The goal is a formation energy of −1.96 eV/atom, to within 0.08 eV/atom, among 11 crystals that contain cadmium. Candidates are calculated one after another with LDA in CP2K 2026.2. Table: volume per atom of each candidate, from earlier calculations.

```
candidate	volume per atom (Å³)
CaCdC2O6 (R-3)	11.46
Cd4Sb2Se (P-6m2)	32.43
VCdO3 (Cmcm)	15.66
MgCdPb2As4 (I-4)	28.06
Cd2SnPb2S5 (R3m)	22.21
Cd2IBr3 (P-6m2)	34.91
Cd4TeS3 (R-3m)	21.20
Cd4Te3Se (Pmm2)	31.96
CdPbI4 (R-3m)	36.52
CdSnO3 (Pnma)	11.84
CdHgTeSe (Pmm2)	30.71
```

Earlier results for crystals that contain cadmium show that those with a larger volume per atom mostly have a higher formation energy. This guides the choice of candidates. The calculation for CdSnO3, the first candidate, yields −1.58 eV/atom. Above the target. Next is CaCdC2O6, whose volume per atom is smaller at 11.46 Å³, with a result of −2.03 eV/atom. This is the crystal that was looked for. Total: two runs.